# Tuning the density of ZrSnS4 (P2/m) through the pressure

We want to find the pressure at which the density of ZrSnS4 (P2/m) reaches 4.27 g/cm³, within 0.01 g/cm³. To answer this, we run PBE+D3(BJ) calculations in VASP. Only the following settings can be computed: 0, 0.5, 1, 1.5 and 2 GPa.

We start with 0 GPa and obtain 4.20 g/cm³.

The result is too low. Physics helps with the next choice here: pressure raises the density. Following this, we move to 1 GPa, which gives 4.32 g/cm³.

By a linear estimate through the last two runs, the target lies near 0.58 GPa. The run at 0.5 GPa, the nearest available setting, gives 4.27 g/cm³.

This value is close enough to the target, so the search is finished.